The task is to find the biaxial strain in the (110) plane at which V3Cr5 (P4/mmm) has a density of 7.18 g/cm³, within 0.01 g/cm³. The runs use PBEsol in GPAW 26.7.0. The set of possible settings is fixed. It consists of -1, 0, +1 and +2 %.

The search begins at 0 %, with a result of 7.28 g/cm³. Because stretching a crystal usually lowers its density and the current value is too high, the next setting to try is +2 %. This yields 7.13 g/cm³. Draw a straight line through the last two results. It meets the target at roughly +1.3 %. Next run: +1 %, giving 7.20 g/cm³. No setting reaches 7.18 g/cm³ within the tolerance. The two neighbouring settings +1 % and +2 % give results on either side of it. Of these, +1 % is closer, with 7.20 g/cm³. Drawing a straight line between the results gives roughly +1.3 %.